Among 14 crystals of two elements, one with a minimum direct gap of 0.88 eV, within 0.20 eV, is to be found. Candidates are calculated one by one with rSCAN in VASP. The table below lists the volume per atom for each candidate, taken from earlier calculations.

| candidate | structure | volume per atom (Å³) |
|---|---|---|
| Si3N4 | I-43d | 9.5 |
| BaTe | rock salt | 44.5 |
| Si3Sn | Fmm2 | 24.7 |
| SiGe | Pmma | 21.4 |
| SrCl2 | fluorite | 28.4 |
| P3N5 | Imm2 | 9.3 |
| Na3Sb | P6_3/mmc | 29.1 |
| CdF2 | fluorite | 13.1 |
| ZnTe | zinc blende | 28.6 |
| MgF2 | fluorite | 9.8 |
| SiO2 | rutile | 7.8 |
| MgSe | NiAs type | 20.4 |
| ZnO | zinc blende | 11.8 |
| BeS | zinc blende | 14.3 |

Earlier calculations on crystals of two elements show that the minimum direct gap mostly decreases as the volume per atom increases. This rule, which we apply only to crystals of two elements, guides the choice. Our first choice is P3N5, which gives 3.94 eV. We are above the target, so we move to SiGe, with a larger volume per atom of 21.4 Å³. Its result is 0.80 eV. This crystal meets the requirement, and we stop here after two runs.